### A target minimum optical phonon frequency among crystals that contain arsenic

We search 11 crystals that contain arsenic for a minimum optical phonon frequency of 40 cm⁻¹, within 2 cm⁻¹. Candidates are calculated one by one with SevenNet-l3i5 in SevenNet.

Each candidate's bulk modulus, taken from earlier calculations:

```
candidate           bulk modulus (GPa)
ScAlAs2 (P4/mmm)                  82.2
Al3As2P (P3m1)                    73.4
Ga5AsP4 (Cm)                      69.4
Ga3In4As7 (R3m)                   51.2
Mg3AsP (Pmm2)                     53.2
TaAsO (C2/m)                      81.2
Al2In2Sb3As (Pmm2)                44.7
Mg4AsBr5 (P-62m)                  31.3
Al7As4P3 (C2)                     77.3
In3SbAs2 (P3m1)                   43.2
Al4SbAs3 (Amm2)                   60.0
```

Among crystals that contain arsenic, those with a higher bulk modulus mostly have a higher minimum optical phonon frequency, according to earlier results. The search follows this. We start with Al4SbAs3, which gives 65 cm⁻¹. We need to come down, so we choose In3SbAs2, whose bulk modulus is lower, at 43.2 GPa. This gives 32 cm⁻¹. With a straight line through the last two results, we expect the target near a bulk modulus of 47.3 GPa. We take Al2In2Sb3As (44.7 GPa) and get 38 cm⁻¹. So this crystal is the one. The search took three runs.